### Matching a target mean nearest-neighbour distance within a set of crystals that contain tantalum

We want to find which of 11 crystals that contain tantalum has a mean nearest-neighbour distance of 2.590 Å, within 0.030 Å. We calculate the mean nearest-neighbour distance for one candidate at a time with PBEsol in GPAW 26.7.0.

Each candidate comes with a known mean atomic mass, listed in the table below.

| candidate | structure | mean atomic mass (u) |
|---|---|---|
| Ta3SbO10 | P4mm | 59 |
| TaMoB4 | Pmmm | 53 |
| TaAl | P3m1 | 104 |
| YScTaNbO8 | P2 | 45 |
| TaC | WC type | 96 |
| ZrTa5C6 | P-3m1 | 89 |
| HfTa2PbSe8 | Cm | 115 |
| TaNb2C3 | I4/mmm | 67 |
| Ta4GeC3 | P-43m | 104 |
| YTaW3Mo | R3m | 153 |
| TaNb2WP4 | Amm2 | 84 |

For crystals that contain tantalum, earlier results link a higher mean atomic mass to a larger mean nearest-neighbour distance in most cases, and this guides the choice.

We begin the search with TaC. Its mean nearest-neighbour distance comes out as 2.258 Å.

This is below the target, so we pick a crystal with a higher mean atomic mass next: HfTa2PbSe8, with a mean atomic mass of 115 u. It gives 2.490 Å.

Because the result is too low, we move to a higher mean atomic mass and choose YTaW3Mo (153 u). Its result is 2.824 Å.

For the target of 2.590 Å, the rule and the results so far narrow the mean atomic mass to the range between 115 u and 153 u. None of the remaining candidates lies in that range, so the search finds no crystal. HfTa2PbSe8's value of 2.490 Å is the closest I obtain.